The task: among 11 crystals of space group Pmmm, find one with a mean nearest-neighbour distance of 2.50 Å, give or take 0.02 Å. Each candidate is calculated separately with CHGNet 0.3.0, using the chgnet package.

For every candidate the mean atomic mass is already known. Here it is:

| candidate | mean atomic mass (u) |
|---|---|
| W3MoO12 | 52 |
| MnCoNi2 | 58 |
| Ta5NbC6 | 89 |
| TaNbO4 | 56 |
| SrCaZrPtO6 | 51 |
| BaSrZrTiO6 | 46 |
| Co2NiIr | 92 |
| FeCuPt2 | 127 |
| HfTi2TaO8 | 49 |
| Fe3CoNi2 | 57 |
| Ba2LaCu3O7 | 55 |

Earlier results for crystals of space group Pmmm show that those with a higher mean atomic mass mostly have a larger mean nearest-neighbour distance. We use this to guide the choice.

As a first try we take BaSrZrTiO6. The calculated mean nearest-neighbour distance is 2.19 Å. Being below the target, the result points to a higher mean atomic mass. For Ta5NbC6 (mean atomic mass 89 u), the calculation gave 2.23 Å. Since the result is too low, FeCuPt2 comes next. Its mean atomic mass of 127 u is higher. The calculation gives 2.66 Å. Too high a result points to a lower mean atomic mass, and Co2NiIr, at 92 u, is calculated next, yielding 2.49 Å. This crystal meets the target, and we have found it after four runs.